Screening crystals that contain aluminium for a given formation energy

The search looks among 14 crystals that contain aluminium for one with a formation energy of -0.6719 eV/atom, within 0.0300 eV/atom. Each candidate is calculated in turn with PET-OMat-S in UPET.

The mean nearest-neighbour distance of every candidate is known from earlier calculations. It is listed in the following table.

| candidate | mean nearest-neighbour distance (Å) |
|---|---|
| MnAl2Ni (P4/mmm) | 2.52 |
| AlH3 (R-3c) | 1.72 |
| AlCo5Ag6 (P3m1) | 2.64 |
| AlCo2Mo (Heusler) | 2.55 |
| Al2InSb3 (Imm2) | 2.72 |
| Ta2NbAl6 (C222) | 2.72 |
| MnAl9CdMo (P-6m2) | 2.64 |
| Al2Mo3 (P4/mbm) | 2.55 |
| Al2GaInBAs5 (R3m) | 2.39 |
| Al3W (I4/mmm) | 2.71 |
| Zn2CrAl3S8 (R-3m) | 2.37 |
| Al4SiGeS10 (Pmn2_1) | 2.22 |
| AlB4PN4 (R3m) | 1.63 |
| Ti6CrAlC4 (P-6m2) | 2.23 |

Earlier results for crystals that contain aluminium show that those with a larger mean nearest-neighbour distance mostly have a higher formation energy. This trend guided the choice of candidates.

AlH3 is calculated first. Its formation energy comes out as -0.0289 eV/atom. The value is too high. The search moves to a smaller mean nearest-neighbour distance. AlB4PN4, with 1.63 Å, gives -0.6992 eV/atom. This is the crystal that was looked for. No further crystals were checked.